Target for AlP (zinc blende): a longitudinal speed of sound of 7.931 km/s, within 0.005 km/s. I change the strain along [111] under uniaxial stress and calculate each setting with PBEsol in Quantum ESPRESSO 7.5. My runs have to be done at one of -1, 0, +1 and +2 %.

At −1 % the result is 7.958 km/s.

My starting point was already at the end of the range, and the result there was too high. That leaves only one direction to go, so the next run was 0 %, which gave 7.931 km/s. Close enough to 7.931 km/s. Search done.